# Selecting from crystals that contain hafnium a crystal with a wanted effective hole mass

Among 10 crystals that contain hafnium, we seek an effective hole mass of 0.540 mₑ, within 0.060 mₑ. Each trial is one PBE calculation in Quantum ESPRESSO 7.5. Before these calculations, the crystal structures were relaxed with PBEsol. From earlier calculations, the candidates have the following values of minimum direct gap.

```
candidate  structure  minimum direct gap (eV)
HfGeO4       P-42_1m                    2.636
Zr2HfSnS8        I-4                    1.144
Li8HfO6          R-3                    5.795
HfSi2GeO8       Cmm2                    2.735
HfSiGe2O8       Cmmm                    2.374
HfSi2SnO8      I-4m2                    2.871
HfSiC2        P6_3mc                    1.077
HfO2        P4_2/mnm                    4.060
HfSiO4      I4_1/amd                    5.988
BaHfIn2O6     P4/mmm                    1.846
```

Guide: in earlier results for crystals that contain hafnium, the effective hole mass is mostly larger where the minimum direct gap is larger.

First, BaHfIn2O6. Its effective hole mass comes out as 0.694 mₑ. This is too high, so a crystal with a smaller minimum direct gap comes next: Zr2HfSnS8, with a minimum direct gap of 1.144 eV. It gives 0.556 mₑ. This crystal meets the tolerance and ends the search.